**Search for a target maximum zone-centre phonon frequency without LO shift among crystals of space group I-4m2**

This section searches 12 crystals of space group I-4m2 for a crystal with a maximum zone-centre phonon frequency without LO shift of 575 cm⁻¹, allowing a deviation of 30 cm⁻¹. Calculations with PBEsol in the unnamed code are carried out for one candidate after another.

The following table summarizes the bulk modulus of the candidates, as obtained in earlier calculations.

| candidate | bulk modulus (GPa) |
|---|---|
| In2CuAsSe2 | 60 |
| Cu2AgRu | 180 |
| In2CuSbSe2 | 54 |
| SiGeSn2O8 | 197 |
| ZnCd4Te4Se | 45 |
| TiMoC | 212 |
| LuTaSi2O8 | 222 |
| AlGa2In2Sb5 | 48 |
| In2CuBiSe2 | 50 |
| In2CuPSe2 | 64 |
| Mg2Zn2HgSe5 | 55 |
| ZrHf2TiN4 | 278 |

The choice is guided by earlier results for crystals of space group I-4m2, in which a higher bulk modulus was mostly accompanied by a higher maximum zone-centre phonon frequency without LO shift.

The first candidate is In2CuAsSe2, whose maximum zone-centre phonon frequency without LO shift comes out as 219 cm⁻¹. The result lies below the target, so the search turns to Cu2AgRu, whose bulk modulus of 180 GPa is higher. Its calculated value is 241 cm⁻¹. The value falls short of the target. The next choice is ZrHf2TiN4, which has a higher bulk modulus of 278 GPa, and the calculation gives 561 cm⁻¹. That result is within the tolerance, so this is the crystal that was sought.